Search over strain along [110] under uniaxial stress for the target uniaxial stress of NbRu (P4/mmm)

The goal is the strain along [110] under uniaxial stress that brings the uniaxial stress of NbRu (P4/mmm) to −0.5 GPa, with a tolerance of 0.1 GPa. The runs use SevenNet-0 in SevenNet. Our setup supports runs at -1, -0.5, +0.5 and +1 % only.

A first run at −0.5 % returns −0.2 GPa. Because more stretching needs more tensile stress, a result that is too high points to −1 % as the next setting. That run gives −0.5 GPa. This lies within the tolerance of the target, so the search ends here.